**Matching a wanted change in volume per atom among yttrium-doped crystals**

We search 10 yttrium-doped crystals for a change in volume per atom of 0.985 %, allowing a deviation of 0.090 %. The calculations, one candidate at a time, use r2SCAN in the unnamed plane-wave code. The table below lists the distance to the site's neighbours of every candidate, taken from earlier calculations.

\begin{tabular}{lrrr}
\hline
candidate & crystal structure & defect & mean distance to neighbours (Å) \\
\hline
ScNbO4 & P2/c & Y-doped, cell of 24 atoms & 2.2490 \\
SrSiO3 & cubic perovskite & Y-doped, cell of 40 atoms & 2.5401 \\
Hf4BiAsP2 & P-6m2 & Y-doped, cell of 32 atoms & 2.6780 \\
LiNbO3 & R3c & Y-doped, cell of 40 atoms & 2.2279 \\
ScAlIn2O6 & R3 & Y-doped, cell of 40 atoms & 2.2223 \\
Hf2AlPt2Sb & I-42d & Y-doped, cell of 24 atoms & 3.0318 \\
TiO2 & I4\_1/amd & Y-doped, cell of 54 atoms & 2.1740 \\
Zr3HfC4 & Cmmm & Y-doped, −2.4\% biaxial strain in the (110) plane, cell of 32 atoms & 2.3908 \\
Cu2ZnSnSe4 & I-4 & Y-doped, cell of 32 atoms & 2.7121 \\
HfNF & half-Heusler & Y-doped, cell of 48 atoms & 2.3222 \\
\hline
\end{tabular}

Earlier results for yttrium-doped crystals show that those with a larger distance to the site's neighbours mostly have a smaller change in volume per atom, and we use this to guide the choice of candidates.

We start with Y-doped HfNF, whose change in volume per atom comes out as 1.340 %. Because the value is above the target, we look for a larger distance to the site's neighbours and take Y-doped SrSiO3 (2.5401 Å). Its result is 1.718 %. Against our expectation, the result for Y-doped SrSiO3 moved away from the target, a reminder that the distance to the site's neighbours is only a rough guide. The search continues. Since we are above the target, the next candidate should have a larger distance to the site's neighbours. We choose Y-doped Cu2ZnSnSe4, whose distance to the site's neighbours is 2.7121 Å, and get 0.950 %. This is the crystal we wanted, found after three runs.